Which of 12 crystals that contain germanium has a density of 4.69 g/cm³, within 0.40 g/cm³? The density is calculated with PBEsol in the unnamed code, one candidate at a time. Each candidate's mean atomic mass is known beforehand and is shown in the following table.

```json
[
  {"candidate": "Ge2C3 (R-3m)", "mean atomic mass (u)": 36.3},
  {"candidate": "Fe2SiGe (P-6m2)", "mean atomic mass (u)": 53.1},
  {"candidate": "LaScGe (I4/mmm)", "mean atomic mass (u)": 85.5},
  {"candidate": "TaSiGe (F222)", "mean atomic mass (u)": 93.9},
  {"candidate": "LaAlGe (P-6m2)", "mean atomic mass (u)": 79.5},
  {"candidate": "GeO2 (C222_1)", "mean atomic mass (u)": 34.9},
  {"candidate": "HoOs2Ge2 (I4/mmm)", "mean atomic mass (u)": 138.1},
  {"candidate": "Ca6GeSnO2 (P4/mmm)", "mean atomic mass (u)": 46.4},
  {"candidate": "HfWGeC (R3m)", "mean atomic mass (u)": 111.7},
  {"candidate": "Si5Ge2C5 (Cm)", "mean atomic mass (u)": 28.8},
  {"candidate": "Ge3Sn4C (P-43m)", "mean atomic mass (u)": 88.1},
  {"candidate": "TiGeO4 (Pmmm)", "mean atomic mass (u)": 30.7}
]
```

For crystals that contain germanium, earlier results indicate that the mean atomic mass and the density tend to rise together: a higher mean atomic mass mostly means a higher density. The choice of candidates follows this.

The search starts with GeO2, which gives a density of 3.54 g/cm³. This is too low, so a crystal with a higher mean atomic mass is next: Ca6GeSnO2, whose mean atomic mass is 46.4 u. It gives 3.66 g/cm³. This is below the target, and Fe2SiGe is chosen next for its higher mean atomic mass of 53.1 u. It yields 6.72 g/cm³. For reference, the mean atomic mass sought lies in the interval from 46.4 u to 53.1 u, as follows from the results so far and the rule used to choose candidates. The untried candidates all lie outside this interval. The search therefore closes without a match, and the closest computed value is 3.66 g/cm³, for Ca6GeSnO2.